The candidates are 11 crystals of space group I-4m2 that contain oxygen. The goal is a minimum direct gap of 1.482 eV, within 0.100 eV. Each candidate is calculated separately with r2SCAN in the unnamed code.

Earlier calculations provide the starting data. The table lists the formation energy for each candidate.

```
candidate   formation energy (eV/atom)
La3Ge2N3O4                     −1.9939
LiLaNb2O7                      −3.0685
HfTiSiSnO8                     −2.7915
ScNbSiGeO8                     −2.8258
MgZn4O5                        −1.8677
ZrHfGe2O8                      −2.7952
YNbSiGeO8                      −2.8472
LaNbSiGeO8                     −2.7300
ZrTiO4                         −3.4836
Hf2SiGeO8                      −3.1232
SiGeSn2O8                      −1.9905
```

Among crystals of space group I-4m2 that contain oxygen, a higher formation energy mostly goes with a smaller minimum direct gap. The search uses this to choose the next candidate. SiGeSn2O8 is calculated first. It gives 2.517 eV. This result is too high. The next candidate therefore has a higher formation energy. It is MgZn4O5, with a formation energy of −1.8677 eV/atom. Its result is 1.558 eV. This crystal is the one that was looked for. The search ends here.